The task here is to find the pressure at which Si2N2O (Cmc2_1) has a lattice parameter b of 5.3858 Å, allowing 0.0200 Å either way. The calculations use PET-MAD-S 1.6 in UPET. I can only run the calculation at the following settings: 0, 5, 10 and 20 GPa.

The first run, at 0 GPa, gives 5.5043 Å.

My result is too high at this point. Since pressure usually shortens the lattice parameters, the next setting should be 5 GPa. It gives 5.3968 Å.

This is within the tolerance, so the search ends here.